Target: a minimum direct gap of 1.36 eV, within 0.07 eV, among 9 crystals of space group I-42d. Each candidate is calculated in turn with LAK in VASP 6.6.1. The calculations use structures relaxed with PBEsol. For all candidates, the mean atomic mass is known beforehand:

```
candidate  mean atomic mass (u)
MgSnAs2                      73
Ga2SbP                       73
MgGeAs2                      62
Ga2BiP                       95
Ga2AsP                       61
SnPbAs2                     119
MgZnO2                       30
GaCuTe2                      97
MgSiAs2                      51
```

In crystals of space group I-42d, earlier results link a higher mean atomic mass mostly to a smaller minimum direct gap. This trend guides which candidate comes next.

1. Ga2AsP comes first and gives 2.14 eV.
2. This is too high, so a crystal with a higher mean atomic mass is next: Ga2BiP, at 95 u. It gives 0.38 eV.
3. The value is below the target. A candidate with a lower mean atomic mass, MgGeAs2 at 62 u, gives 1.55 eV.
4. Since the value exceeds the target, MgSnAs2 follows, with a higher mean atomic mass (73 u) and a result of 1.35 eV.

This crystal satisfies the target within tolerance and is the one sought.